## Matching a target minimum direct gap within crystals that contain aluminium

The search covers 10 crystals that contain aluminium. The goal is a minimum direct gap of 1.82 eV within 0.20 eV, calculated for each candidate in turn with r2SCAN in the unnamed plane-wave code.

Previous calculations supply the mean nearest-neighbour distance of all candidates, listed below.

<table>
<tr><th>candidate</th><th>structure</th><th>mean nearest-neighbour distance (Å)</th></tr>
<tr><td>Al4GaSb5</td><td>R3m</td><td>2.6688</td></tr>
<tr><td>NaAlO2</td><td>R-3m</td><td>2.0322</td></tr>
<tr><td>Al3In2N5</td><td>Immm</td><td>2.0945</td></tr>
<tr><td>ScAlO3</td><td>R-3</td><td>1.9182</td></tr>
<tr><td>YScAl2O6</td><td>P-3m1</td><td>1.9197</td></tr>
<tr><td>Al2BN3</td><td>P6_3mc</td><td>1.7181</td></tr>
<tr><td>AlGa2InP4</td><td>R3m</td><td>2.3892</td></tr>
<tr><td>AlGa2SbP2</td><td>Imm2</td><td>2.4319</td></tr>
<tr><td>Al2Cd3SnO8</td><td>Cm</td><td>1.9764</td></tr>
<tr><td>LaAl2AsO6</td><td>R32</td><td>1.9713</td></tr>
</table>

The choice follows a trend from earlier results for crystals that contain aluminium. Where the mean nearest-neighbour distance is larger, the minimum direct gap is mostly smaller.

First you compute Al2BN3 and get 5.10 eV. Too high, so you choose Al3In2N5, whose mean nearest-neighbour distance is larger at 2.0945 Å. The calculation gives 2.71 eV. The result lies above the target. You move to a larger mean nearest-neighbour distance and pick AlGa2InP4 (2.3892 Å), which yields 1.34 eV. The search ends here without a match. The results so far and the rule that guides the search place the mean nearest-neighbour distance of the wanted crystal between 2.0945 Å and 2.3892 Å, but none of the untried candidates lies in that range. The closest result is that of AlGa2InP4, at 1.34 eV.